This memo describes a search among 13 crystals that contain lanthanum for a crystal whose Debye temperature is 138.51 K, within 20.00 K. Each candidate is calculated in turn with SevenNet-l3i5+D3(BJ) in SevenNet 0.13.0. The table below lists the volume per atom of every candidate, taken from earlier calculations.

| candidate | structure | volume per atom (Å³) |
|---|---|---|
| LaAgTeO | P3m1 | 25.4 |
| LaTaPb2O6 | C2/m | 15.5 |
| LaYTa2O8 | P2 | 13.1 |
| LaAgSeO | P3m1 | 23.1 |
| LaTaSn2O6 | C2/m | 15.6 |
| LaY2ScO6 | R3 | 14.2 |
| Na2La2Si3O10 | I4/mmm | 10.6 |
| LaLu2YO6 | Pm | 13.8 |
| LaAl2BiO6 | P4/mmm | 10.8 |
| La5AlO9 | R3 | 15.7 |
| LaSc2AlO6 | R3 | 11.6 |
| LaMg2TaO6 | C2/m | 13.4 |
| LaScAl2O6 | P-3m1 | 11.8 |

The selection is guided by a trend seen in earlier results for crystals that contain lanthanum: a larger volume per atom mostly comes with a lower Debye temperature.

1. A first calculation for La5AlO9 gives a Debye temperature of 235.63 K.
2. This is too high, so the next candidate has a larger volume per atom: LaAgSeO, whose volume per atom is 23.1 Å³. It gives 163.36 K.
3. That is too high. A candidate with a larger volume per atom is needed, so LaAgTeO (25.4 Å³) comes next and gives 144.25 K.

That value is close enough to 138.51 K, so this crystal is the one sought, found after three runs.